Searching films that contain hafnium for a chosen minimum direct gap

We look for the crystal among 9 films that contain hafnium whose minimum direct gap is 4.20 eV, within 0.10 eV, and calculate the minimum direct gap of one candidate at a time with r2SCAN in the unnamed plane-wave code. For each candidate, earlier calculations already provide the mean nearest-neighbour distance. The following table summarises these values.

```
candidate	crystal structure	film	mean nearest-neighbour distance (Å)
Hf2Ti2SeO7(100)	–	12 Å, Se at the surface	1.956
ThHfSi2O8(100)	I-4m2	6.9 Å	1.726
HfCdO3(11-20)	R3c	5.5 Å	2.029
KLaHf2O6(100)	I-42m	8.5 Å	2.121
MgHfIn2O6(11-20)	P-3m1	7.0 Å	2.032
SrHfO3(100)	Pnma	5.8 Å	2.075
K4HfCS6(010)	Imm2	5.7 Å	2.381
HfGeO4(101)	I4_1/a	13.2 Å	1.817
HfCu2Se3(110)	C2/m	11.2 Å	2.402
```

The choice follows a trend from earlier results for films that contain hafnium: those with a larger mean nearest-neighbour distance mostly have a smaller minimum direct gap. A calculation for HfCdO3(11-20), the first candidate, yields 2.52 eV. To raise the result, the next candidate is ThHfSi2O8(100), whose mean nearest-neighbour distance of 1.726 Å is smaller. It gives 4.75 eV. A linear estimate calls for a mean nearest-neighbour distance of about 1.801 Å. The nearest candidate still untried is HfGeO4(101), at 1.817 Å, and its result is 4.21 eV. With this result, the search has found the crystal it looks for.